The task was to determine the share of In replaced by B that brings the lattice parameter a of InN (wurtzite) to 2.541 Å within 0.050 Å. I used PBEsol in VASP 6.6.1 for this. The calculations can only be carried out at 0, 33.3, 66.7, 83.3 and 100 %, so the answer is limited to these settings.

At 83.3 %, the first calculation gave 2.725 Å.

This value is too high. As one run does not show which way to go, I tried 66.7 % next, which gave 2.886 Å.

Since the last step led away from the target, I went to the other side, to 100 %, obtaining 2.542 Å.

As this is within the tolerance, no further runs were needed. The search took three runs in total.